Picking a crystal by its net spin moment per atom from among crystals that contain cobalt

I had 14 crystals that contain cobalt and wanted one with a net spin moment per atom of 1.13 μB, give or take 0.04 μB. Using WC in GPAW 26.7.0, I calculated the net spin moment per atom for one candidate after another.

Before choosing, it helps to look at the density of states near the Fermi level of the candidates, which earlier calculations have already supplied. The table below gathers them.

```
candidate  structure  DOS within 0.2 eV of the Fermi level (states/eV per atom)
NbCo2Pt       P4/mmm                                                       0.54
CoAg          P4/mmm                                                       1.20
CoCu2      CdI2 type                                                       0.77
CoSn       CsCl type                                                       1.01
GaCo3N         Pm-3m                                                       0.67
FeCo       CsCl type                                                       0.75
CoPt       CsCl type                                                       1.69
NbCo2Ni       P4/mmm                                                       0.66
CoAg       CsCl type                                                       1.11
ZnCo3C         Pm-3m                                                       0.76
CoPb       CsCl type                                                       0.76
CoGe       CsCl type                                                       0.76
CoRu       CsCl type                                                       1.70
CoH        rock salt                                                       0.62
```

Among crystals that contain cobalt, earlier results suggest that a higher density of states near the Fermi level mostly goes with a larger net spin moment per atom. That gave me a way to choose.

I began with CoGe and got 0.35 μB. The value is too low, so the next candidate has a higher density of states near the Fermi level: CoAg (P4/mmm), at 1.20 states/eV per atom, giving 0.86 μB. Falling short of the target, I turned to a crystal with a higher density of states near the Fermi level, CoPt at 1.69 states/eV per atom. It gives 1.12 μB. So this is the crystal the search was meant to find.